This search varies the biaxial strain in the (10-10) plane for GaIn2N3 (P-3m1). The target volume per atom is 11.437 Å³, within 0.020 Å³. Each run is a calculation with LDA in VASP. The choice of setting is limited to 0, +0.75, +1.5 and +2.25 %.

Run 1 is at 0 %. It gives 11.234 Å³. Result so far: too low. From physics, stretching a crystal usually gives it more volume. The search therefore continues with +1.5 %, which gives 11.443 Å³. The result is close enough to the target. No further run is needed.